The change in volume per atom of NiPd3Ge4 (Pm) as a function of pressure

We seek the pressure that brings the change in volume per atom of NiPd3Ge4 (Pm) to -6.8 %. The tolerance is 0.2 %. Calculations use PET-OMat-S in UPET 0.3.1. Calculations are available only at 2.5, 5, 7.5 and 10 GPa.

At 5 GPa, the result is -3.7 %. The value lies above the target. A second run, at 7.5 GPa, gives -5.3 % and shows the direction. The last two runs suggest, by a straight line, about 9.8 GPa. The closest setting we can use is 10 GPa. It yields -6.7 %. This is within the tolerance of the target, so the search stops.

The table below lists all runs in the order in which they were made.

```
pressure (GPa)	change in volume (%)
5	-3.7
7.5	-5.3
10	-6.7
```